For 12 films that contain silicon I look for a surface energy of 0.858 J/m², allowing 0.070 J/m². The surface energy is calculated in GPAW 26.7.0 with PBEsol, one candidate after another. Earlier calculations give the following values of mean nearest-neighbour distance for the candidates.

| candidate | crystal structure | film | mean nearest-neighbour distance (Å) |
|---|---|---|---|
| WMoSi4(100) | C2/m | 11.7 Å | 2.552 |
| CoNiSiGe(001) | P2_1/m | 5.8 Å | 2.284 |
| ZrTiSi2(100) | Pmn2_1 | 7.4 Å | 2.491 |
| Si2C(001) | Fd-3m | 4.0 Å | 1.982 |
| TiMoSi2(100) | P2_1/m | 9.7 Å | 2.501 |
| CoCuSi2(010) | Pmc2_1 | 5.7 Å | 2.310 |
| SnSiO4(100) | I-4 | 7.9 Å | 1.690 |
| VWSi4(010) | Cmmm | 15.6 Å | 2.533 |
| TiVSi4(010) | Amm2 | 3.5 Å | 2.451 |
| Pt2SiGe(100) | Pmma | 4.9 Å | 2.449 |
| Si5Ge2C3(100) | C2 | 15.3 Å | 2.014 |
| SiGeO4(100) | P-42_1m | 6.5 Å | 1.772 |

I choose candidates with the help of earlier results for films that contain silicon: in these, the mean nearest-neighbour distance and the surface energy mostly rise together, so a larger mean nearest-neighbour distance points to a higher surface energy.

The first candidate is SnSiO4(100), and its surface energy comes out as 0.378 J/m². That is too low, so I turn to a crystal with a larger mean nearest-neighbour distance: Si2C(001), whose mean nearest-neighbour distance is 1.982 Å. It gives 0.890 J/m². This crystal meets the target of 0.858 J/m², so the search ends here.